# Finding the share of Te replaced by S that gives AlSiTe (R-3m) the wanted lattice parameter a

What we want is the share of Te replaced by S at which AlSiTe (R-3m) has a lattice parameter a of 6.7900 Å, give or take 0.0300 Å. To find it, we run r2SCAN+rVV10 calculations in the unnamed code. Before guessing, remember that the setting can only be 0, 25, 50, 75 and 100 %, because those are the runs we are able to do.

First we try 75 %, which gives 6.5179 Å.

Since the value is below the target and one run doesn't show the direction, we add a second run at 50 %, which gives 6.6234 Å.

A straight line through the last two runs hits the target at about 11 %. The nearest available setting is 0 %, and there we get 6.9136 Å.

Drawing a straight line through these two points, the target falls at roughly 21 %. We go to 25 %, the closest setting we can use, and get 6.7794 Å.

That is within the tolerance, so we stop.

Putting it all together, this table has each run in sequence, first to last.

```
share replaced (%)	a (Å)
75	6.5179
50	6.6234
0	6.9136
25	6.7794
```